Which of the films that contain silicon has the wanted ionisation energy

Here's a search through 13 films that contain silicon for an ionisation energy of 7.33 eV (tolerance 0.20 eV). Each ionisation energy is a PBEsol calculation in VASP 6.6.1, done one candidate at a time. Here is the band gap for each candidate, taken from earlier calculations:

```
candidate        crystal structure                             film  band gap (eV)
SrSiN2(010)                 P2_1/c                            3.6 Å            1.5
Sc2Si2O7(110)                 C2/m                           15.2 Å            4.1
SiGeO4(010)                     Pc                            5.1 Å            4.2
SiSn(110)              zinc blende                  8.5 Å, H-capped            1.1
MgSiAs2(11-20)                P3m1                            4.0 Å            1.3
CaMgSi(010)                      –           9 Å, Mg at the surface            0.3
Si2Ge3Sn(11-20)               P3m1                  4.0 Å, H-capped            2.0
BeSiAs2(110)                 I-42d                            3.8 Å            1.2
SiGe4Sn(100)                  Imm2                  4.1 Å, H-capped            1.4
TiSiC2(11-20)               P6_3mc                            7.9 Å            0.9
Si2Ge5C(11-20)                P3m1                            3.8 Å            0.6
Si3H(111)                        –  9 Å, H-capped, H at the surface            1.0
ZnSiO3(11-20)                  R3m                           11.0 Å            2.6
```

Looking at earlier results for films that contain silicon, those with a larger band gap tend to have a higher ionisation energy. I used that to pick candidates.

The first candidate is CaMgSi(010), and its ionisation energy comes out at 3.35 eV. Too low means going to a larger band gap. For SiGeO4(010) (band gap 4.2 eV) the result is 8.28 eV. That's too high, so next is a crystal with a smaller band gap: Sc2Si2O7(110), at 4.1 eV. It gives 7.22 eV. So the answer is Sc2Si2O7(110), with 7.22 eV (7.33 eV wanted), found after three runs.